# Searching crystals that contain lutetium for a target maximum zone-centre phonon frequency without LO shift

One candidate at a time, calculations with MACE-MPA-0 in MACE determine the maximum zone-centre phonon frequency without LO shift until one of 13 crystals that contain lutetium gives 536 cm⁻¹ within 30 cm⁻¹. Each candidate already has a calculated mean nearest-neighbour distance from earlier work, listed here:

```
candidate           mean nearest-neighbour distance (Å)
Lu2GaInO6 (P-6m2)                                  2.07
La2LuYO6 (P2_1/c)                                  2.25
LaLuY2O6 (P3m1)                                    2.31
LuZrNO2 (Pmma)                                     2.09
Rb2LaLuS4 (C2/m)                                   2.90
LuHfNO2 (Pmma)                                     2.07
Lu2ScAlO6 (P4/mmm)                                 2.03
LuScAlGaO6 (Cm)                                    1.93
NaLuZr2O6 (Fm-3m)                                  2.24
LuTaO4 (Pc)                                        1.97
LuC2 (I4/mmm)                                      1.66
LuNbO4 (P2_1)                                      2.04
LuCo4Ni (P-6m2)                                    2.49
```

Earlier results for crystals that contain lutetium show that those with a larger mean nearest-neighbour distance mostly have a lower maximum zone-centre phonon frequency without LO shift. This guides the choice of candidates.

LuZrNO2 comes first and gives 930 cm⁻¹.

The value is too high, so LuCo4Ni, with a larger mean nearest-neighbour distance of 2.49 Å, comes next and gives 287 cm⁻¹.

The last two results, joined by a straight line, point to a mean nearest-neighbour distance of about 2.34 Å. LaLuY2O6 (2.31 Å) lies nearest and gives 555 cm⁻¹.

This crystal meets the target of 536 cm⁻¹, so no further candidate follows.